For CaHfAl2O6 (Imm2), the density is to be brought to 6.134 g/cm³, within 0.007 g/cm³, by choice of strain along [100] under uniaxial stress. Each run is a calculation with PBEsol in GPAW. Admissible settings: -1.2, 0, +1.2 and +2.4 %. No intermediate values can be computed.

A first calculation at −1.2 % returns 6.181 g/cm³. With the value too high, the next setting is chosen on the side indicated by physics: stretching a crystal usually lowers its density. This gives +1.2 %, with the result 6.093 g/cm³.

From the last two runs, a straight line puts the target near +0.1 %. Taking the closest setting, 0 %, gives 6.137 g/cm³. This meets the target 6.134 g/cm³ within the tolerance. The search ends, having taken three runs.